Among 14 crystals with the cubic perovskite structure, which one has a transverse speed of sound of 4.37 km/s, within 0.10 km/s? I find out with MACE-MPA-0 calculations in MACE, one crystal at a time.

The table below lists the volume per atom of each candidate, taken from earlier calculations.

```
candidate  volume per atom (Å³)
NaMnF3                     14.9
ScPbO3                     14.2
RbNbO3                     13.8
CaTiO3                     11.8
KPbCl3                     37.1
LiNbO3                     12.7
KTaO3                      13.1
TiInO3                     12.2
ZrCdO3                     14.3
NaSbO3                     12.5
SrPbO3                     15.8
BaHfS3                     24.9
CsCdBr3                    36.0
CsMnF3                     17.1
```

Earlier results for crystals with the cubic perovskite structure show that those with a larger volume per atom mostly have a lower transverse speed of sound. I use this to choose the next candidate. I begin the search with ScPbO3 and obtain 2.50 km/s. I need a higher value, so I go to a crystal with a smaller volume per atom. For CaTiO3, with 11.8 Å³, I get 5.13 km/s. From a linear estimate through the last two results, I expect the target near a volume per atom of 12.5 Å³. The closest remaining candidate is NaSbO3, at 12.5 Å³. It yields 4.41 km/s. This is the crystal I was looking for, so the search ends after three runs.